## Search among crystals of two elements for a given band gap

Which of the 8 crystals of two elements reaches a band gap of 4.438 eV, within 0.200 eV? To answer this, PBE0 calculations in the unnamed plane-wave code are run for one candidate at a time. All calculations start from structures previously relaxed with PBE. Known in advance, the mean atomic mass of the candidates is shown below.

```
candidate,mean atomic mass (u)
Gd2O3 (Ia-3),72
RbCl (rock salt),60
InAs (zinc blende),95
LiCl (rock salt),21
Al2O3 (C2/m),20
KCl (rock salt),37
NaCl (rock salt),29
HgTe (P3_221),164
```

Guiding the choice is a trend seen in earlier results for crystals of two elements, where a higher mean atomic mass mostly goes with a smaller band gap. The first candidate is LiCl, with a band gap of 8.369 eV. The value lies above the target, so the search turns to a higher mean atomic mass and takes Gd2O3, at 72 u. This gives 5.674 eV. The last two results, joined by a straight line, point to a mean atomic mass near 95 u. Next is InAs, whose mean atomic mass of 95 u is closest, and it gives 0.714 eV. After three runs, the screen ends without a match. Going by the results so far and the rule that guided the search, the wanted crystal should have a mean atomic mass between 72 u and 95 u, yet none of the untried candidates falls in that range. The closest result was that of Gd2O3, with 5.674 eV.